# Finding the biaxial strain in the (0001) plane that gives AlInAs2 (R3m) the wanted mean nearest-neighbour distance

The question here is which biaxial strain in the (0001) plane gives AlInAs2 (R3m) a mean nearest-neighbour distance of 2.5454 Å, within 0.0010 Å, and we settled it with PET-OMat-S calculations in UPET. The available runs are restricted to -1, 0, +1 and +2 %, and intermediate settings were not computed.

The search began at 0 %, where the value is 2.5278 Å.

So far the result is too low. Because stretching a crystal usually moves its atoms apart, the search continued with +1 % and obtained 2.5366 Å.

From a straight line through the two latest points, the target should lie at about +2.0 %. The closest setting, +2 %, gives 2.5455 Å.

With this the target of 2.5454 Å is met within the tolerance, and the search is complete.